The aim is to identify, from 10 crystals that contain sodium, a crystal whose band gap equals 6.43 eV with a tolerance of 0.20 eV. Candidates are calculated one after another with SCAN0 in VASP 6.6.1. The geometries used here were obtained from earlier relaxations with r2SCAN. The table below lists the previously known mean atomic mass of each candidate.

<table>
<tr><th>candidate</th><th>mean atomic mass (u)</th></tr>
<tr><td>Na4PC4N3 (Fmm2)</td><td>17.7</td></tr>
<tr><td>NaInSe2 (I-42d)</td><td>73.9</td></tr>
<tr><td>NaCl (rock salt)</td><td>29.2</td></tr>
<tr><td>NaPC (Pmmn)</td><td>22.0</td></tr>
<tr><td>NaCN (Pmmn)</td><td>16.3</td></tr>
<tr><td>Na2GaInS4 (I-4)</td><td>44.8</td></tr>
<tr><td>NaInO2 (I-42d)</td><td>42.5</td></tr>
<tr><td>NaInS2 (I-42d)</td><td>50.5</td></tr>
<tr><td>Na2PC2N (Pmm2)</td><td>19.2</td></tr>
<tr><td>Na2BrCl (P4/nmm)</td><td>40.3</td></tr>
</table>

Among crystals that contain sodium, previous calculations show that a higher mean atomic mass generally accompanies a smaller band gap. The selection is informed by this correlation.

1. The search starts with NaPC, yielding 4.11 eV.
2. The result is below the target, so NaCN, with a lower mean atomic mass of 16.3 u, is calculated next and gives 7.93 eV.
3. From a linear estimate through the last two points, the target should lie at a mean atomic mass of approximately 18.5 u. We therefore calculate Na2PC2N (19.2 u), the nearest remaining candidate, obtaining 4.30 eV.
4. As this falls short of the target, a crystal with a lower mean atomic mass is chosen next: Na4PC4N3, with 17.7 u, which gives 5.59 eV.

On the basis of the results obtained and the rule guiding the search, the sought crystal is expected to have a mean atomic mass between 16.3 u and 17.7 u. None of the remaining untested candidates falls within this interval, and the search therefore ends without a match after four runs. The closest result was obtained for Na4PC4N3, at 5.59 eV.